At which biaxial strain in the (0001) plane does the volume per atom of CoCu5Sn6 (R-3) reach 19.2 Å³, within 0.1 Å³? We answer this with SevenNet-l3i5 calculations in SevenNet 0.13.0. The available runs cover -3, -1.5, 0, +1.5 and +3 % and no other settings.

We start at 0 % and obtain 18.8 Å³.

The value so far is too low. Since stretching a crystal usually gives it more volume, the next run moves to +1.5 %. It gives 19.1 Å³.

The result is close enough to 19.2 Å³, and no further runs are needed.